## Setting the mean nearest-neighbour distance of ZrTiSi4 (C2/m) through adjustment of the biaxial strain in the (100) plane

Using UPET with PET-MAD-S 1.6, a series of runs is made to locate the biaxial strain in the (100) plane at which the mean nearest-neighbour distance of ZrTiSi4 (C2/m) matches 2.522 Å to within 0.003 Å. The available runs are restricted to -1.6, -0.8, 0, +0.8 and +1.6 %.

Starting at 0 % yields 2.511 Å. It is known that stretching a crystal usually moves its atoms apart. With the present value too low, the search therefore moves to +1.6 %, which returns 2.537 Å.

On a linear estimate from the two most recent runs, the target lies near +0.68 %. A run at +0.8 %, the nearest available setting, gives 2.524 Å. This falls within tolerance, so the search is complete after three runs.

For reference, the runs are summarised below in the sequence in which they were made.

```
strain (%)  mean nearest-neighbour distance (Å)
0                                         2.511
1.6                                       2.537
0.8                                       2.524
```